**Dependence of the electron affinity of ZnCdO2 (Pmn2_1) on the thickness of a film with (100) faces**

To determine the thickness of a film with (100) faces at which ZnCdO2 (Pmn2_1) attains an electron affinity of 4.58 eV, within 0.02 eV, a series of HSE06@PBE calculations was carried out in GPAW. The atomic positions and cell shapes had been optimized beforehand with PBEsol. Only the settings 5.1, 6.8, 8.5 and 10.2 Å can be examined, as the runs are restricted to these values.

A first run at 10.2 Å produces 5.01 eV. With the first run placed at one end of the range of settings and its result too high, the remaining candidates all lay on one side, and the following run, at 8.5 Å, gave 4.90 eV. The last step went in the right direction but not far enough, so the next calculation is made further on, at 6.8 Å. It gives 4.83 eV. Since the change was in the right direction but too small, a run at 5.1 Å follows, which gives 4.57 eV. This is close enough to the target of 4.58 eV, and the search ended after four runs.